The task is to find, among 17 crystals that contain gallium, one with a band gap of 1.154 eV, within 0.100 eV. Candidates are calculated one by one with HSE06@PBE in GPAW. The geometries come from an earlier relaxation with PBEsol. The table gives the mean atomic mass, known for all candidates.

| candidate | mean atomic mass (u) |
|---|---|
| Al2GaAs2P (Cm) | 50.75 |
| AlGa3P4 (P3m1) | 45.01 |
| GaInP2 (Amm2) | 61.62 |
| GaB3As4 (P-43m) | 50.23 |
| Al5GaSb6 (P31m) | 77.93 |
| MgGa2O4 (Imma) | 32.54 |
| Ga5InSbAs2P3 (Pm) | 69.00 |
| Al2Ga2CO4 (Cc) | 29.94 |
| GaInBi2S6 (P-6m2) | 79.49 |
| Al3GaSb4 (Pm) | 79.71 |
| Al2GaAs3 (P3m1) | 58.08 |
| Al2Ga2SbAsP2 (P-4) | 56.51 |
| Ga3In5Se8 (C2) | 88.44 |
| Ga2InAsP2 (P3m1) | 65.19 |
| GaB2SbN2 (Cm) | 40.19 |
| Al3Ga3As5N (P31m) | 56.56 |
| Al9GaIn2N12 (P31m) | 29.60 |

In crystals that contain gallium, the band gap is mostly smaller where the mean atomic mass is higher. Earlier results show this, and we use it to choose.

The first candidate is AlGa3P4. Its band gap comes out at 2.162 eV.

Too high. Next comes a crystal with a higher mean atomic mass, GaInP2 (61.62 u). Result: 1.637 eV.

By a linear estimate the target lies at a mean atomic mass near 76.90 u. Among those left, Al5GaSb6 is closest (77.93 u). Its result: 1.269 eV.

A straight line through the last two results puts the target at a mean atomic mass of about 83.03 u. Of the candidates left, Al3GaSb4 comes nearest, at 79.71 u. It gives 1.125 eV.

The result is within the tolerance. The search ends with this crystal.